The volume per atom of Rb (bcc) depends on the pressure. We seek the setting that gives 23.2 Å³, within 1.0 Å³, using calculations with PBE in the unnamed plane-wave code. The admissible settings for a run are 0, 0.9, 2.1, 4.5, 9, 22.5 and 30 GPa. No other values can be treated.

The calculation at 4.5 GPa, our starting point, gives 51.2 Å³. We know from physics that pressure lowers the volume per atom. With the present value too high, the appropriate next setting is 9 GPa, and the calculation there gives 40.9 Å³. A straight line through the last two runs reaches the target at about 16.73 GPa. The nearest available setting is 22.5 GPa, which gives 26.4 Å³. The last step went in the right direction but not far enough, so we go further, to 30 GPa. This gives 22.9 Å³. This lies within the tolerance of the target, and the search ends here after four runs.

The following table gathers the runs just described, arranged in the order in which they were performed.

```
pressure (GPa),volume per atom (Å³)
4.5,51.2
9,40.9
22.5,26.4
30,22.9
```